The mean nearest-neighbour distance of TiCu4S4 (I-42m) is to be brought to 2.278 Å, within 0.002 Å, by choosing the thickness of a film with (001) faces. Calculations use PBEsol in GPAW 26.7.0. Only the settings 5.2, 10.5, 15.7 and 20.9 Å are available for calculation.

A first calculation at 15.7 Å gives 2.283 Å.

This is above the target. Since one run gives no direction, a second is made at 20.9 Å. The result is 2.286 Å.

This step went the wrong way. At 5.2 Å, on the opposite side, the result is 2.192 Å.

The runs at 5.2 Å and 15.7 Å lie on either side of the target. The next run, at 10.5 Å, gives 2.277 Å.

This result matches the target of 2.278 Å within the tolerance. The search ends here, after four runs.